Finding the share of Sn replaced by Mg that gives SnSe (rock salt) a chosen lattice parameter a

We want to know at which share of Sn replaced by Mg the lattice parameter a of SnSe (rock salt) comes to 5.672 Å, allowing a deviation of 0.030 Å. Calculations with MACE-MPA-0 in MACE 0.3.16 give the answer. The runs can only be made at the following settings: 0, 25, 50, 75 and 100 %.

We start at 0 %. This gives 6.046 Å. The first run was made at an extreme setting, and the result was above the target. This leaves settings on one side only. We therefore try 25 % next and obtain 5.941 Å. Following a straight line through the last two points, the target should lie near 89 %. So the next run is at 100 %, the closest setting, and gives 5.500 Å. If we draw a straight line through the last two results, it meets the target at roughly 71 %. We use the closest setting, 75 %, and obtain 5.683 Å. This meets the tolerance, and the search finishes.